Which of these 12 crystals that contain hafnium has a formation energy of −3.5369 eV/atom, within 0.1000 eV/atom? To find out, I calculate the formation energy for one candidate at a time with r2SCAN in VASP. The table below lists the mean nearest-neighbour distance for each candidate, taken from earlier calculations.

```
candidate	mean nearest-neighbour distance (Å)
Hf5Te4 (I4/m)	2.92
Hf2CN (P2/m)	2.27
HfNbO4 (P-4m2)	2.05
Hf2TiGeO8 (P2)	1.93
Mg2ZrHfO6 (Fm-3m)	2.19
ZrHfC2 (R-3m)	2.33
HfTi2SiO8 (Pmmm)	1.90
ZrHf2SnS8 (I-42m)	2.48
HfTiO4 (I4_1/amd)	1.85
Hf3SnO8 (P2/m)	2.07
Hf2TaWC4 (C2/m)	2.24
Hf2TiSiO8 (I-4m2)	1.78
```

In earlier results for crystals that contain hafnium, the ones with a larger mean nearest-neighbour distance were mostly also the ones with a higher formation energy, and that guided the order of the search.

The first calculation, for HfNbO4, gave −3.1585 eV/atom. The result lies above the target. The next candidate was Hf2TiGeO8, with a smaller mean nearest-neighbour distance of 1.93 Å, and it gave −3.1980 eV/atom. Since the result is above the target, I moved to a smaller mean nearest-neighbour distance and took HfTiO4 (1.85 Å), which gave −3.5275 eV/atom. That matches the target of −3.5369 eV/atom within the tolerance, so this is the crystal I was looking for. It took three runs to find it.